### Screening crystals of space group P-3m1 by formation energy

Here the task is to find, among 8 crystals of space group P-3m1, a crystal with a formation energy of -0.6921 eV/atom, within 0.1000 eV/atom. The formation energy is calculated in SevenNet with SevenNet-l3i5, candidate by candidate.

Previous calculations provide the mean nearest-neighbour distance for all candidates.

| candidate | mean nearest-neighbour distance (Å) |
|---|---|
| ZnNiSn2 | 2.60 |
| Ta2Co9W | 2.53 |
| Ba3Zr2SnO9 | 2.28 |
| NiAu2PdSn4 | 2.70 |
| NiCu | 2.48 |
| Al3CoNi2 | 2.47 |
| HfSiO4 | 1.75 |
| In2NiPdSn4 | 2.72 |

Previous results for crystals of space group P-3m1 show mean nearest-neighbour distance and formation energy rising mostly together, those with a larger mean nearest-neighbour distance having a higher formation energy. This guides the selection.

1. The search starts with Ta2Co9W, which gives -0.2176 eV/atom.
2. The result is too high. The next candidate therefore has a smaller mean nearest-neighbour distance: Al3CoNi2, at 2.47 Å, which gives -0.6689 eV/atom.

This crystal meets the target, and the search ends after two runs.